We want the lattice parameter c of In2SbAs (P3m1) to come to 7.19 Å, within 0.01 Å, by changing the pressure. Calculations with AM05 in VASP show when it does. Keep in mind that runs can be done at 0, 1.5, 3 and 4.5 GPa and nowhere in between.

At 0 GPa, the first result is 7.34 Å. The value is too high. Since pressure usually shortens the lattice parameters, the next setting to try is 1.5 GPa, which gives 7.27 Å. A linear estimate from the last two runs points to about 3.2 GPa, so we run at 3 GPa, the closest setting, and get 7.21 Å. We need to go further in the same direction. At 4.5 GPa, the result is 7.16 Å. Neither 3 GPa nor 4.5 GPa lands within the tolerance, although their results lie on either side of 7.19 Å. Of the two, 3 GPa comes closest, with 7.21 Å. Linear interpolation suggests the target would be met at about 3.6 GPa.